# Finding the biaxial strain in the (10-10) plane that gives ZnHgSe2 (P3m1) a chosen mean nearest-neighbour distance

The aim is to set the biaxial strain in the (10-10) plane so that ZnHgSe2 (P3m1) reaches a mean nearest-neighbour distance of 2.5084 Å, to within 0.0010 Å. Calculations with PBEsol in VASP are used for this. Calculations can be run at -1.6, -0.8, 0, +0.8 and +1.6 %, and at no other setting.

To begin, we take 0 %. This yields 2.5028 Å. So far the value is too low. Since stretching a crystal usually moves its atoms apart, the search moves to +1.6 %. The result is 2.5144 Å. From the last two runs, a linear estimate gives roughly +0.77 %. The closest setting we can use is +0.8 %. There the value is 2.5083 Å. This is within the tolerance, so the search ends.